The question to be answered is which of 13 crystals of space group Pm that contain nitrogen has a minimum direct gap of 0.82 eV, within 0.07 eV. The minimum direct gap is calculated for one candidate at a time with PBE in the unnamed code.

For all candidates, the mean atomic mass is known in advance. The values are as follows.

```
candidate     mean atomic mass (u)
HfGe5N8                      46.69
ZrHf2N4                      72.03
ZrSi2Ge2SnN8                 37.39
Ga3InN4                      47.50
Si5GeN8                      23.22
V3Bi3N8                      63.70
Hf5GeN8                      76.94
YAlGa2N4                     38.92
SiGe5N8                      35.95
Sc2GaBN4                     28.31
HfSi2N4                      41.53
Al3InN4                      31.47
Ge5SnN8                      42.42
```

The selection is guided by earlier results for crystals of space group Pm that contain nitrogen, in which a higher mean atomic mass mostly accompanies a smaller minimum direct gap.

1. A first calculation is made for SiGe5N8, giving 2.23 eV.
2. Since the result exceeds the target, the next candidate should have a higher mean atomic mass. V3Bi3N8 is chosen (63.70 u), and 0.78 eV is obtained.

The search is concluded here, as this crystal gives the required value.